## Selecting from films with (001) faces that contain oxygen by ionisation energy

The question was which of 14 films with (001) faces that contain oxygen came to an ionisation energy of 6.22 eV, within 0.10 eV. Candidates were calculated one after the other with PBEsol in Quantum ESPRESSO 7.5.

Values of mean nearest-neighbour distance from earlier calculations, one per candidate:

| candidate | crystal structure | film | mean nearest-neighbour distance (Å) |
|---|---|---|---|
| Ta2O5(001) | C2/c | 13.4 Å | 1.88 |
| SrMgO2(001) | Pnma | 16.3 Å | 2.11 |
| GeSnO4(001) | P-42_1m | 12.2 Å | 1.93 |
| LaScO3(001) | Pnma | 8.5 Å | 2.11 |
| Bi2O3(001) | Pccn | 5.6 Å | 2.11 |
| NaVO3(001) | C2/c | 11.1 Å | 1.81 |
| Al2Ge2O7(001) | C2/c | 4.6 Å | 1.70 |
| HfTiO4(001) | P2_1 | 10.2 Å | 1.93 |
| CaTiO3(001) | Pnma | 10.7 Å | 1.95 |
| SiGeN2O(001) | P2_1 | 4.8 Å | 1.70 |
| BiVO4(001) | I4_1/a | 11.6 Å | 1.82 |
| Al2Ga2GeO8(001) | C2/m | 15.2 Å | 1.83 |
| Sr2PdO3(001) | – | 13 Å, Sr at the surface | 2.17 |
| Zn3W3S4O8(001) | – | 7 Å, S at the surface | 1.94 |

Guide for the choice: in earlier results for films with (001) faces that contain oxygen, those with a larger mean nearest-neighbour distance mostly had a lower ionisation energy.

Run 1 was on SrMgO2(001). The ionisation energy came to 5.53 eV.

To bring the value up toward the target, a smaller mean nearest-neighbour distance was tried: CaTiO3(001), at 1.95 Å, which gave 6.19 eV.

Its result lay within the tolerance, so this was the crystal looked for. The search ended after two runs.